Using GFN1-xTB in tblite, runs at several settings of the biaxial strain in the (0001) plane are made until the density of Ru (hcp) lies within 0.020 g/cm³ of 11.928 g/cm³. The available settings are limited to -1, -0.5, 0, +0.5 and +1 %.

At -1 %, the first run yields 12.128 g/cm³. The value so far is too high. Since stretching a crystal usually lowers its density, the next setting is -0.5 %, which gives 12.034 g/cm³. Drawing a straight line through the last two results gives about +0.06 % for the target. We use 0 %, the nearest available setting, and obtain 11.941 g/cm³. With this result inside the tolerance, the search is complete after three runs.